### Finding the biaxial strain in the (100) plane at which SnSiO4 (P2) reaches a chosen density

The aim here is to find the biaxial strain in the (100) plane at which the density of SnSiO4 (P2) reaches 4.243 g/cm³, within 0.009 g/cm³. This is done with calculations using PBEsol in VASP. It should be kept in mind that runs are possible only at -1.6, -0.8, 0, +0.8 and +1.6 %.

The value at 0 %, the first setting tried, is 4.171 g/cm³. Because stretching a crystal usually lowers its density, and the value at this point is too low, it makes sense to move to −1.6 %. This run gave 4.262 g/cm³. The target lies between the results at −1.6 % and 0 %, so the next run is at −0.8 %, between the two. It gives 4.216 g/cm³. In the end, no setting meets the tolerance. The target of 4.243 g/cm³ is bracketed by the neighbouring settings −1.6 % and −0.8 %, of which −1.6 % is closer, giving 4.262 g/cm³. If the result changes linearly between them, the target would be reached at about −1.27 %.